For MnCuO2 (P-1), the task is to tune the biaxial strain in the (100) plane until the density is 5.66 g/cm³ to within 0.01 g/cm³. The calculations were done with PBEsol in VASP 6.6.1. Runs are limited to -1.2, 0, +1.2 and +2.4 %, and no other settings are available.

The first run, at 0 %, gives 5.60 g/cm³.

The value so far is too low. Since stretching a crystal usually lowers its density, the next setting to try is -1.2 %, which gave 5.66 g/cm³. That sits within the tolerance of the target, so no further runs are needed. Total: two runs.